The task is to find, among 12 films with (110) faces, a crystal whose ionisation energy is 4.049 eV within 0.090 eV. Each candidate is computed in turn with LDA in SIESTA 5.4.2. For each candidate, the mean nearest-neighbour distance from earlier calculations is listed here.

| candidate | crystal structure | film | mean nearest-neighbour distance (Å) |
|---|---|---|---|
| CsRb2I3(110) | – | 10 Å, Rb at the surface | 3.67 |
| InCuSe2(110) | I-42d | 6.1 Å | 2.42 |
| MgF2(110) | rutile | 13.1 Å | 1.94 |
| MgGeAs2(110) | I-42d | 6.3 Å | 2.45 |
| CaTe(110) | rock salt | 11.1 Å | 3.06 |
| Hf2Sn3O10(110) | – | 7 Å, Hf at the surface | 1.98 |
| GaCuSe2(110) | I-42d | 5.9 Å | 2.37 |
| SnPb2TeSe2(110) | I4/mmm | 9.2 Å | 2.98 |
| Cs5Cl3F2(110) | – | 14 Å, F at the surface | 3.12 |
| InCuTe2(110) | I-42d | 6.5 Å | 2.58 |
| GaAs(110) | zinc blende | 6.0 Å | 2.44 |
| CdS(110) | zinc blende | 14.4 Å | 2.47 |

Among films with (110) faces, earlier results show that the ionisation energy is mostly lower where the mean nearest-neighbour distance is larger. This rule guides the search.

The first candidate is MgGeAs2(110), whose ionisation energy comes out as 5.178 eV. To bring the value down, SnPb2TeSe2(110) is calculated (mean nearest-neighbour distance 2.98 Å, larger): 4.285 eV. By a straight line through the two latest results, the target lies near a mean nearest-neighbour distance of 3.12 Å. Trying Cs5Cl3F2(110) (3.12 Å) gives 4.062 eV. This is the crystal we were looking for, so the search ends.